The aim is to locate the strain along [001] under uniaxial stress for which ZrTi7N8 (P2/m) has a density of 5.966 g/cm³, accurate to 0.005 g/cm³, and tblite calculations at the GFN1-xTB level serve this purpose. Only the settings 0, +1.2, +2.4 and +3.6 % are accessible to the calculations, which restricts the comparison to these points.

At 0 %, the initial calculation yields 6.064 g/cm³. The result so far was too high, and since stretching a crystal usually lowers its density, the next run used +1.2 %, which gave 6.032 g/cm³. A linear estimate based on the two latest runs gives roughly +3.7 %, and the calculation at the closest available setting, +3.6 %, returns 5.966 g/cm³. The result is therefore close enough to the target, and the search concluded after three runs.